Which of 11 crystals that contain iron has a volume per atom of 12.20 Å³, within 0.10 Å³? The volume per atom is calculated with PET-OMat-S in UPET, one candidate at a time.

The following table gives the mean atomic mass, known in advance, for all candidates:

```
candidate,structure,mean atomic mass (u)
FePdPt2,I4/mmm,138.1
ZrFe2Sn2,I4/mmm,88.1
Fe2Co5Ni,P4/mmm,58.1
Fe3NiPdPt,Pmm2,88.0
V2FeAu,P4/mmm,88.7
Fe4Co3Ni,I4/mmm,57.4
FeNi5Pt2,P4/mmm,92.4
Fe5Co2PdPt2,P4/mmm,89.4
MnFe2Ni4Pd,Pmmm,63.5
Fe8CN,Fm-3m,47.3
Mn3Fe5Pt2,R-3m,83.4
```

Earlier results for crystals that contain iron show that a higher mean atomic mass mostly goes with a larger volume per atom. This guides the choice among these candidates. Fe4Co3Ni is calculated first and gives 11.47 Å³. The result is below the target, so we pick a crystal with a higher mean atomic mass. This is MnFe2Ni4Pd, with 63.5 u. It yields 12.09 Å³. This is too low. The next candidate should have a higher mean atomic mass. Mn3Fe5Pt2, at 83.4 u, gives 12.21 Å³. Its result meets the target of 12.20 Å³. This crystal is the answer.